At which biaxial strain in the (10-10) plane does YSc4N5 (R-3m) attain an in-plane stress of 3.818 GPa, to within 0.700 GPa? This was determined from PBEsol calculations performed with Quantum ESPRESSO 7.5. Calculations are available only at the following settings: -1.6, -0.8, +0.8 and +1.6 %.

An initial calculation at +1.6 % yields 6.880 GPa. Because more stretching needs more tensile stress, a value that is too high indicates on which side the target lies. The next run was therefore made at +0.8 % and yielded 3.579 GPa. With the target of 3.818 GPa reproduced within the tolerance, the search is complete.